At which biaxial strain in the (001) plane does the volume per atom of Si5SnC2 (Cm) reach 16.33 Å³, within 0.07 Å³? This is answered by calculations with PBE in CP2K 2026.2. Calculations are available only at the following settings: -3, -1.5, 0, +1.5 and +3 %.

The search starts at 0 %. The result there is 16.64 Å³.

Result so far: too high. Physical basis for the next step: stretching a crystal usually gives it more volume. Next setting: -1.5 %, giving 16.31 Å³. Since this value is within the tolerance, no further run is needed. In total, the search took two runs.